This search goes through 10 crystals that contain bismuth until one reaches a shear modulus of 37.68 GPa within 0.70 GPa. Calculations use PBE in CP2K, one candidate at a time. Earlier calculations give the following values of formation energy for the candidates.

```
candidate     structure  formation energy (eV/atom)
PbBiSbO6           P312                     −0.8874
YPdBi      half-Heusler                     −0.9510
ScBi          rock salt                     −0.6800
GaInBi2O6            R3                     −1.2011
Li3Bi             Fm-3m                     −0.5302
GaBiO3              R32                     −1.2202
Bi2TeO2          I4/mmm                     −0.8458
LaAgBiSb         P4/nmm                     −0.6798
K2NbBiO6          Fm-3m                     −1.6682
Al4BiP3            Amm2                     −0.3826
```

In earlier results for crystals that contain bismuth, the shear modulus is mostly lower where the formation energy is higher. The search relies on this within these crystals.

First, Bi2TeO2 is calculated, giving a shear modulus of 31.51 GPa.

The value falls short. PbBiSbO6, with a lower formation energy of −0.8874 eV/atom, is tried next and gives 35.62 GPa.

Too low. The next candidate, YPdBi, has a lower formation energy of −0.9510 eV/atom and gives 38.03 GPa.

It is the crystal that was looked for, found after three runs.